## Biaxial strain in the (001) plane as a control on the mean nearest-neighbour distance of W2Mo (Cmme)

The aim is to find the biaxial strain in the (001) plane at which W2Mo (Cmme) attains a mean nearest-neighbour distance of 2.717 Å, to within 0.001 Å. Calculations with r2SCAN in VASP provide the answer. Runs are available at 0, +1.2, +2.4 and +3.6 % and at no other settings.

We begin at 0 % and obtain 2.734 Å. With the first run at the edge of the range and its value too high, every remaining candidate lies on one side. The search turns to +2.4 % and obtains 2.722 Å. A straight line through the last two runs reaches the target at about +3.4 %. The nearest available setting is +3.6 %, and it gives 2.717 Å. This is within the tolerance of the target value, so the search ends.